## The biaxial strain in the (001) plane required for a target band gap of Y2AlGa2InN6 (P1)

The band gap of Y2AlGa2InN6 (P1) should reach 1.949 eV, within 0.010 eV. The biaxial strain in the (001) plane needed for this is found from PBE calculations in the unnamed code. Calculations are available only at the following settings: -0.8, 0, +0.8 and +1.6 %.

Starting at 0 %, the value comes out as 2.099 eV.

This is too high, and one run does not show which way to go. A second run at +1.6 % gives 1.948 eV.

The value falls inside the tolerance around the target, 1.949 eV, and the search ends.

Interpolation between the runs places exactly 1.949 eV at about +1.589 %.